Using r2SCAN in GPAW 26.7.0, we search for the strain along [0001] under uniaxial stress that gives Li3N (P6/mmm) a volume per atom of 11.166 Å³, within a tolerance of 0.010 Å³. Only the settings -1, -0.5, 0, +0.5 and +1 % can actually be computed here.

Our first calculation is at -1 %, and it gives 11.008 Å³.

So far the result is too low. We know that stretching a crystal usually gives it more volume. That points us to 0 %, and this run gives 11.110 Å³.

From a linear estimate, the target should lie near +0.55 %. The closest setting available is +0.5 %, giving 11.161 Å³.

That meets the target, so we stop after three runs.

The following table gathers the runs discussed above and keeps the order in which they were run.

```
strain (%),volume per atom (Å³)
-1,11.008
0,11.110
0.5,11.161
```